**Tuning the band gap of Ge2N2O (Cmc2_1) by strain along [001] under uniaxial stress**

The aim is to find the strain along [001] under uniaxial stress that brings the band gap of Ge2N2O (Cmc2_1) to 2.45 eV, within 0.01 eV. Each run is a PBE calculation in GPAW. For reference, the available settings are -1.2, 0, +1.2 and +2.4 %, and no others.

Starting at 0 %, the calculation gives 2.62 eV.
With the value too high and only one point so far, we add a run at +1.2 %, which gives 2.54 eV.
A linear estimate based on the two most recent runs points to about +2.5 %. Running at the nearest setting, +2.4 %, gives 2.45 eV.
With this, the target of 2.45 eV is reached within the tolerance, and no further runs are needed.